Which of 9 crystals that contain silicon has an effective electron mass of 0.17 mₑ, within 0.02 mₑ? We calculate the effective electron mass with LDA in SIESTA, one candidate at a time. We use crystal structures that PBE relaxed beforehand. Earlier calculations give the band gap of each candidate, as the following table lists.

\begin{tabular}{lrr}
\hline
candidate & structure & band gap (eV) \\
\hline
Si2SnO6 & C222 & 3.1 \\
Si3N4 & P31c & 4.4 \\
ZnSiO3 & R-3 & 3.6 \\
ZrSiO4 & F-43m & 5.2 \\
SiGe3Sn4O16 & Pmm2 & 0.7 \\
Zn4Si3GeN8 & P1 & 2.8 \\
ZnSiO3 & R32 & 3.1 \\
Zn3SiO5 & P4/nmm & 1.8 \\
TiSiC2 & P6\_3mc & 1.0 \\
\hline
\end{tabular}

To choose among the candidates, the search uses what earlier results show for crystals that contain silicon, namely that a larger band gap mostly comes with a larger effective electron mass.

For Zn4Si3GeN8, the first candidate, the calculated effective electron mass is 0.30 mₑ.

Too high, so we pick a crystal with a smaller band gap, namely Zn3SiO5 at 1.8 eV. It yields 0.28 mₑ.

A smaller band gap should bring the value down, so we try TiSiC2 (1.0 eV) and find 0.36 mₑ.

Here the rule of thumb fails: TiSiC2 moves away from the target, which shows that the band gap is only part of the picture. A smaller band gap should bring the value down, so we try SiGe3Sn4O16 (0.7 eV) and find 0.18 mₑ.

So the search ends here, with the crystal it looks for.